# Finding the biaxial strain in the (001) plane that gives Cd3Pt3Sn2 (Pmm2) the mean nearest-neighbour distance we want

You wanted to know at which biaxial strain in the (001) plane Cd3Pt3Sn2 (Pmm2) has a mean nearest-neighbour distance of 2.7583 Å, to within 0.0010 Å. I ran PBE in GPAW 26.7.0 at several settings to find out. Runs are possible at 0, +1, +2 and +3 % and at no setting in between.

I started at 0 %, which gave 2.7304 Å. With the current value too low, and given that stretching a crystal usually moves its atoms apart, the sensible next step was +1 %. It produced 2.7383 Å. From a linear estimate through the last two runs, the target should be at about +3.5 %. At +3 %, the nearest available setting, the result was 2.7586 Å. This lands close enough to the target of 2.7583 Å, and the search ended after three runs.

In case it helps, the table below has each of these runs, in the order they were made.

```
strain (%)  mean nearest-neighbour distance (Å)
0                                        2.7304
1                                        2.7383
3                                        2.7586
```